From a set of 10 crystals that contain strontium, a crystal with a Young's modulus of 86.41 GPa, allowing a deviation of 7.00 GPa, is to be found. Each candidate is calculated individually in the unnamed plane-wave code at the r2SCAN level. The following table lists the mean nearest-neighbour distance of every candidate, as known from earlier calculations.

| candidate | mean nearest-neighbour distance (Å) |
|---|---|
| Sr2ZrPbO6 (Fm-3m) | 2.246 |
| BaSrO2 (P-6m2) | 2.634 |
| SrCd (CsCl type) | 3.499 |
| SrVNiAs2 (I-4m2) | 2.593 |
| BaSrHfTiO6 (P4/nmm) | 2.157 |
| BaSrCu2Ge6 (Amm2) | 2.672 |
| BaSrZrTiO6 (I-4) | 2.143 |
| SrPdGe3 (I4mm) | 2.677 |
| BaSr2MgGe2O8 (P-3m1) | 1.932 |
| Sr3GaN3 (P6_3/m) | 2.181 |

Candidates are selected using a trend found in earlier results for crystals that contain strontium: those with a larger mean nearest-neighbour distance mostly have a lower Young's modulus.

For SrCd, the first candidate, the calculated Young's modulus is 41.68 GPa.

The last result falls short of the target. A candidate with a smaller mean nearest-neighbour distance is therefore calculated: SrPdGe3 (2.677 Å), which yields 88.01 GPa.

This is within the tolerance around the target of 86.41 GPa, so this crystal is the one sought. The search is ended after two runs.